**Finding a wanted ionisation energy among films with (11-20) faces**

We search 9 films with (11-20) faces for an ionisation energy of 4.77 eV within 0.06 eV, computing one candidate at a time with PBEsol in VASP. We start from known values. The next table gives the band gap of each candidate from earlier work.

```json
[
  {"candidate": "LaLuCO(11-20)", "crystal structure": "R3m", "film": "5.3 Å", "band gap (eV)": 0.15},
  {"candidate": "AlIn4P5(11-20)", "crystal structure": "R3m", "film": "8.2 Å", "band gap (eV)": 1.31},
  {"candidate": "ZnSiCS(11-20)", "crystal structure": "R3m", "film": "8.2 Å", "band gap (eV)": 0.75},
  {"candidate": "Ga4InP5(11-20)", "crystal structure": "R3m", "film": "7.8 Å", "band gap (eV)": 1.17},
  {"candidate": "GeTe(11-20)", "crystal structure": "R3m", "film": "12.5 Å", "band gap (eV)": 0.54},
  {"candidate": "CdSiN2(11-20)", "crystal structure": "R3m", "film": "9.4 Å", "band gap (eV)": 0.38},
  {"candidate": "Mg3TeSeS(11-20)", "crystal structure": "P3m1", "film": "4.2 Å", "band gap (eV)": 2.98},
  {"candidate": "SiGe3(11-20)", "crystal structure": "P3m1", "film": "5.9 Å, H-capped", "band gap (eV)": 1.92},
  {"candidate": "AlInO3(11-20)", "crystal structure": "R3m", "film": "6.5 Å", "band gap (eV)": 1.69}
]
```

For films with (11-20) faces, previous calculations show that band gap and ionisation energy mostly rise together. A larger band gap thus points to a higher ionisation energy, and we choose accordingly.

1. First you compute Ga4InP5(11-20) and get 5.33 eV.
2. The value is too high. Next is GeTe(11-20), whose band gap of 0.54 eV is smaller, and the result is 4.68 eV.
3. A straight line through the two latest results reaches the target at a band gap of about 0.63 eV. The best match left is ZnSiCS(11-20) (0.75 eV), and it yields 4.85 eV.

The search ends here without a match. The results so far and the rule that guides the search place the band gap of the wanted crystal between 0.54 eV and 0.75 eV, but none of the untried candidates lies in that range. The closest result is that of ZnSiCS(11-20), at 4.85 eV.